## Target in-plane stress of Mg2As2O7 (C2/m): determination of the biaxial strain in the (010) plane

Target: an in-plane stress of 2.3 GPa for Mg2As2O7 (C2/m), within 0.5 GPa, set by biaxial strain in the (010) plane. Runs use PET-OMat-S in UPET 0.3.1. The accessible settings are limited to -3, -1.5, +1.5 and +3 %.

First run: -3 %, with -4.7 GPa. Because more stretching needs more tensile stress, a value that is too low calls for a move to +1.5 %. That setting gives 2.5 GPa. The target 2.3 GPa is met within the tolerance, which ends the search after two runs. Between the runs, interpolation gives 2.3 GPa at about +1.38 %.